Goal: find the pressure at which SiGe2Pb3 (P3m1) has a mean nearest-neighbour distance of 2.744 Å, within 0.002 Å. We use PBE calculations in VASP 6.6.1. Values are available at 0, 0.5, 1 and 1.5 GPa. Other settings have no entries.

At 0 GPa, the first run gives 2.755 Å. Because pressure usually brings the atoms closer together, a value that is too high calls for a move to 0.5 GPa. The run with 0.5 GPa gives 2.744 Å. This matches the target of 2.744 Å within the tolerance. The search stops after two runs.